### Adjusting share of As replaced by P to reach a target mean nearest-neighbour distance for TaAs (I4_1md)

To identify the share of As replaced by P giving a mean nearest-neighbour distance of 2.5598 Å (tolerance 0.0040 Å) for TaAs (I4_1md), we performed PBEsol calculations in GPAW at several settings. Runs are available at 0, 25, 50, 75 and 100 % and at no other settings.

The first run, at 0 %, gives 2.5982 Å. Since the first run was made at an extreme setting and the value obtained was too high, the remaining settings all lie on one side. Of these, 50 % is the next, and it gives 2.5396 Å.

A straight line through the last two runs reaches the target at about 33 %. The nearest available setting is 25 %, which gives 2.5604 Å. This meets the target of 2.5598 Å: at 25 %, the value is 2.5604 Å. In total, three runs were required.

All runs described above are summarised below, in the order in which they were performed.

<table>
<tr><th>share replaced (%)</th><th>mean nearest-neighbour distance (Å)</th></tr>
<tr><td>0</td><td>2.5982</td></tr>
<tr><td>50</td><td>2.5396</td></tr>
<tr><td>25</td><td>2.5604</td></tr>
</table>